Among 15 crystals of space group R3m, the aim was to find one whose effective hole mass is 1.90 mₑ, give or take 0.07 mₑ. Each candidate was calculated in turn with PBE, using CP2K. I should mention that the crystal structures were relaxed beforehand with PBEsol, not with the method used here. From earlier calculations, the minimum direct gap of each candidate is as follows:

| candidate | minimum direct gap (eV) |
|---|---|
| Y2Al2In3N7 | 1.6 |
| Mg2Zn3S5 | 2.3 |
| Cd5SeS4 | 0.8 |
| Al2Ga3P5 | 1.9 |
| CsLiTaNbO6 | 2.6 |
| Al4InSb2As3 | 0.5 |
| Ga4In3P7 | 0.8 |
| Ga5As2P3 | 1.0 |
| Zn5SeS4 | 1.6 |
| ScZnInO4 | 1.8 |
| Si7SnC8 | 2.4 |
| Zn5Te3Se2 | 0.6 |
| BaSrHf2O6 | 3.7 |
| SrAlInO4 | 2.2 |
| Ti2Pt2SiGe | 1.2 |

I chose candidates with one trend in mind: in earlier results for crystals of space group R3m, those with a larger minimum direct gap tend to have a larger effective hole mass.

1. Ga5As2P3 was calculated first and gave an effective hole mass of 0.17 mₑ.
2. The value falls short, which calls for a larger minimum direct gap. ScZnInO4, with 1.8 eV, gave 1.90 mₑ.

So this is the crystal in question, and the search ended after two runs.